We search 12 crystals of three elements for one whose mean nearest-neighbour distance equals 3.1295 Å within 0.0300 Å. Each candidate in turn gets a calculation with SevenNet-l3i5+D3(BJ) in SevenNet 0.13.0. The following table shows the mean atomic mass, known in advance for every candidate.

```
candidate  structure  mean atomic mass (u)
SrZrO3        I4/mcm                 45.37
Mg5TeS4        I-4m2                 37.74
YClO          P4/nmm                 46.79
BaAgBi      P6_3/mmc                151.39
WTeS           P-3m1                114.50
ScInTe3           Cm                108.52
Mg2SbI           R3m                 74.32
Ba2PbO4       I4/mmm                 77.98
ZnGeP2         I-42d                 49.99
ZrGeO4      I4_1/amd                 37.98
ZrHfO4          P2/c                 55.62
GaIn4N5          I-4                 59.90
```

To choose among the candidates, the search uses what earlier results show for crystals of three elements, namely that a higher mean atomic mass mostly comes with a larger mean nearest-neighbour distance.

Starting with WTeS, we find a mean nearest-neighbour distance of 2.5252 Å. A higher mean atomic mass should raise the value, so we try BaAgBi (151.39 u) and find 3.1345 Å. That matches the target of 3.1295 Å, and the search stops after two runs.